# Picking from films that contain aluminium a crystal with the right band gap

The question was which of 14 films that contain aluminium has a band gap of 2.27 eV, to within 0.09 eV. I calculated the band gap for one candidate at a time with r2SCAN in the unnamed code.

The candidates' mean nearest-neighbour distances, from calculations done earlier, are set out in this table:

\begin{tabular}{lrrr}
\hline
candidate & crystal structure & film & mean nearest-neighbour distance (Å) \\
\hline
Al2Ga3Sb4As(100) & Imm2 & 8.6 Å & 2.59 \\
ScAlGaN3(11-20) & P3m1 & 6.4 Å & 1.89 \\
AlPd4Si3(001) & – & 12 Å, Al at the surface & 2.42 \\
AlGaInP3(110) & C222\_1 & 5.3 Å & 2.36 \\
Al2Cu(100) & I4/mcm & 6.1 Å & 2.49 \\
Al2Ru(010) & Fddd & 8.0 Å & 2.53 \\
AlGaAsP(010) & Cm & 17.7 Å & 2.38 \\
Ti5AlSb2(101) & I4/mcm & 6.9 Å & 2.72 \\
AlAgHg2S4(100) & I-42m & 8.6 Å & 2.32 \\
AlCu(11-20) & R-3m & 4.1 Å & 2.54 \\
AlGaInAs3(10-10) & P6\_3mc & 10.6 Å & 2.47 \\
ScAlMgO4(11-20) & R3m & 6.5 Å & 1.88 \\
Al2GaInSbAs3(010) & Cm & 8.3 Å & 2.49 \\
Zn2Al7(10-10) & P-31m & 8.5 Å & 2.70 \\
\hline
\end{tabular}

I chose candidates with one trend in mind: in earlier results for films that contain aluminium, those with a larger mean nearest-neighbour distance tend to have a smaller band gap.

I started with AlAgHg2S4(100), which came out at 1.79 eV. With the result too low, I turned to ScAlGaN3(11-20), which has a smaller mean nearest-neighbour distance (1.89 Å), and obtained 2.30 eV. This crystal fits the target, so no further candidates needed checking.